The lattice parameter c of In5CuAgSn (P4mm) as a function of pressure: locating a target value

For In5CuAgSn (P4mm), we look for the pressure that gives a lattice parameter c of 17.707 Å, accepting a deviation of 0.010 Å. The runs are done with SevenNet at the SevenNet-0 level. In this protocol, the allowed settings are fixed to 0, 0.5, 1 and 1.5 GPa. Intermediate settings cannot be run.

We begin with 0 GPa, which yields 17.983 Å.

Known from physics: pressure usually shortens the lattice parameters. With the current value too high, the search moves to 1 GPa and obtains 17.785 Å.

From a linear estimate through the two most recent runs, the target should lie at about 1.39 GPa. The next run is at 1.5 GPa, the nearest available setting, and gives 17.701 Å.

The target is reached within the tolerance after three runs, and the search is complete.